We look among 11 crystals of space group Pm-3m for one whose maximum instantaneous d-shell moment is 3.815 μB, to within 0.100 μB. Each candidate is calculated separately with PBEsol+DMFT in w2dynamics. All structures were first relaxed with r2SCAN. The calculations here then started from them. The DMFT results are for the paramagnetic state at 600 K. Here is the maximum lasting d-shell moment of each candidate, known from earlier calculations:

| candidate | max. lasting moment of a d shell (μB) |
|---|---|
| Nb15In | 0.1 |
| Al8Pt5Ru3 | 0.2 |
| Mg3CuO4 | 0.9 |
| Ni3PtSi8 | 0.0 |
| Mn4Co8PbSb3 | 3.6 |
| TiCr3N4 | 2.7 |
| TaV3C4 | 0.1 |
| Ti3CrN4 | 2.3 |
| Mn4Co8Pb3Sb | 3.7 |
| MnAlCo2 | 3.4 |
| InCo3C | 0.3 |

The choice is guided by earlier results for crystals of space group Pm-3m, in which a larger maximum lasting d-shell moment mostly meant a larger maximum instantaneous d-shell moment.

Ni3PtSi8 first. Its maximum instantaneous d-shell moment is 0.971 μB. The result is below the target, so we move to a larger maximum lasting d-shell moment. Mn4Co8Pb3Sb has 3.7 μB and gives 3.808 μB. That matches the target of 3.815 μB, so this crystal is the one, found after two runs.